Searching crystals that contain oxygen for a target density

We seek, among 16 crystals that contain oxygen, a crystal whose density equals 3.75 g/cm³ to within 0.20 g/cm³, calculating the density of each candidate in turn with VASP using rSCAN. The table below gives the mean atomic mass of each candidate, which is known beforehand.

```
candidate         structure  mean atomic mass (u)
ScInO3                 C2/m                  41.6
Mg2ZrSnO6             Fm-3m                  35.5
Ba2ZrSnO6            P4/mmm                  58.1
Ta3VN4O4                 Cm                  59.5
Sr2ScNbO6            P4/mmm                  40.9
Ba2TiSnO6             Fm-3m                  53.7
Ba2ScTaO6            P4/mmm                  59.7
Ag2PdO2                Immm                  70.8
BPO4                    I-4                  17.6
Al3InO4                Amm2                  32.5
NaLaHf2O6             Fm-3m                  61.5
Sr2HfSnO6              I4/m                  56.8
ZrGeO4                 R-3m                  38.0
LiTa2AgO6                R3                  57.3
KNbO3      cubic perovskite                  36.0
CaSnO3     cubic perovskite                  41.4
```

Since earlier results for crystals that contain oxygen show that those with a higher mean atomic mass mostly have a higher density, the mean atomic mass of each candidate offered a guide to where its density would lie.

1. Beginning with ScInO3, one obtains a density of 5.45 g/cm³.
2. Because the last value is too high, Mg2ZrSnO6 is chosen next for its lower mean atomic mass of 35.5 u, yielding 4.51 g/cm³.
3. The linear estimate points to a mean atomic mass of about 30.6 u, and among the crystals still available Al3InO4, at 32.5 u, lies closest. It gives 3.87 g/cm³.

This value matches the target of 3.75 g/cm³ within the tolerance, so this crystal is the one sought.